**Search for the shear strain between [100] and [010] that gives Cu3PSe2S2 (C2) a target minimum direct gap**

The shear strain between [100] and [010] is to be found at which Cu3PSe2S2 (C2) has a minimum direct gap of 1.42 eV, within 0.01 eV. Calculations are done with HSE06+D4 in the unnamed code. The geometries used here come from an earlier relaxation with PBEsol. No settings other than 0, +2.25, +4.5 and +6.75 % are available for runs.

The search begins at 0 %, which gives 1.51 eV.

The result from the first run, made at one end of the settings, is too high. The search is thus confined to one side, and +4.5 % follows. The value obtained is 1.48 eV.

The last step went the right way, but not far enough. Further on, +6.75 % gives 1.43 eV.

This is close enough to the target. The search was completed in three runs.